# Finding a crystal with a chosen elastic constant C13 among crystals of space group R3m

We search 10 crystals of space group R3m for an elastic constant C13 of 14.2 GPa, allowing 3.0 GPa either way. One candidate at a time, the elastic constant C13 is calculated with SevenNet-0 in SevenNet. For each candidate, the mean nearest-neighbour distance is already known from earlier calculations. The values are collected in the following table.

```
candidate,mean nearest-neighbour distance (Å)
LiScTe2,2.746
Si3Ge,2.376
CrAgTeSe,2.663
AlAgSeO,2.357
Al2PN,2.012
MgZnCd2O4,2.052
MgZnCd2Se4,2.581
MgZnCd2S4,2.452
ScZnAlO4,1.948
FeAuSe2,2.395
```

Earlier results show that, for crystals of space group R3m, the elastic constant C13 is mostly lower where the mean nearest-neighbour distance is larger. This is the rule we use to pick candidates.

The search opens with MgZnCd2S4, whose calculated elastic constant C13 is 37.8 GPa. That is too high, so next we take a crystal with a larger mean nearest-neighbour distance: CrAgTeSe, whose mean nearest-neighbour distance is 2.663 Å. It gives 42.2 GPa. CrAgTeSe did not behave as the rule of thumb suggested: its result moved away from the target. So the mean nearest-neighbour distance is not the whole story, and we keep searching. We are too high, which points to a crystal with a larger mean nearest-neighbour distance. With 2.746 Å, LiScTe2 fits, and it gives 14.1 GPa. That makes this crystal the one we wanted, and the search is done.